Finding a target mean nearest-neighbour distance among crystals of space group C2/c

Goal: among 14 crystals of space group C2/c, find one with a mean nearest-neighbour distance of 2.5439 Å within 0.0300 Å. Each candidate is calculated in turn with PET-OMat-S using UPET 0.3.1. The table below lists the mean atomic mass of each candidate, which is already known.

```
candidate	mean atomic mass (u)
YNbO4	41.0
PdAs2	85.4
CsFeTe2	111.0
YSc2N3	36.8
ScAlInN3	38.1
NaLiC2	13.5
NaLiGe2	43.8
Sc2AlN3	26.5
IrRu2	131.5
Co2Ir	103.4
Cd2P3Cl	58.9
Li5ZrP3	24.3
Sc2Al2InN5	32.9
NaLiSi2	21.5
```

The choice is guided by earlier results for crystals of space group C2/c: where the mean atomic mass is higher, the mean nearest-neighbour distance is mostly larger too. The first candidate is YSc2N3, and its mean nearest-neighbour distance comes out as 2.2746 Å. Below target, so the search moves to a higher mean atomic mass: Cd2P3Cl at 58.9 u gives 2.4133 Å. Linear estimate: a mean atomic mass near 79.7 u. The closest remaining candidate is PdAs2 at 85.4 u, which yields 2.4632 Å. Drawing a straight line through the last two points suggests a mean atomic mass of roughly 128.3 u, so IrRu2 (131.5 u) is next. It gives 2.6680 Å. From the last two results, a straight line points to a mean atomic mass near 103.6 u. Running Co2Ir, at 103.4 u, gives 2.5431 Å. This crystal is the one sought, matching 2.5439 Å. The search ends after five runs.